An electronic permittivity of 5.4, within 0.1, is sought among 12 crystals that contain tantalum. For this purpose, the candidates are calculated individually with Quantum ESPRESSO at the PBE level.

Values of minimum direct gap from earlier calculations are given below for all candidates.

| candidate | structure | minimum direct gap (eV) |
|---|---|---|
| TaCu3Se4 | P-43m | 2.0 |
| KTaO3 | Cmcm | 4.2 |
| TaCu3S4 | P-43m | 2.3 |
| Ba2ScTaO6 | P4/mmm | 1.3 |
| YTaO4 | P2/c | 4.4 |
| TaInO4 | Cmmm | 2.5 |
| NaTaO3 | Pnma | 2.7 |
| Ba2YTaO6 | Fm-3m | 3.5 |
| TaAlPb2O6 | P4/mmm | 1.6 |
| TaTl3Se4 | I-43m | 2.3 |
| KTaO3 | cubic perovskite | 2.8 |
| TaFeSb | half-Heusler | 1.5 |

Candidates were chosen with reference to earlier results for crystals that contain tantalum, which show that a larger minimum direct gap mostly goes with a lower electronic permittivity. The first candidate is KTaO3 (Cmcm), for which an electronic permittivity of 2.7 is obtained. With the result below the target, Ba2YTaO6 is selected next for its smaller minimum direct gap of 3.5 eV. This yields 4.6. This result is too low, so a crystal with a smaller minimum direct gap is taken next: KTaO3 (cubic perovskite), with a minimum direct gap of 2.8 eV. It gives 5.4. This is within the tolerance of the target, 5.4, and this crystal is therefore identified as the one sought. The search ended after three runs.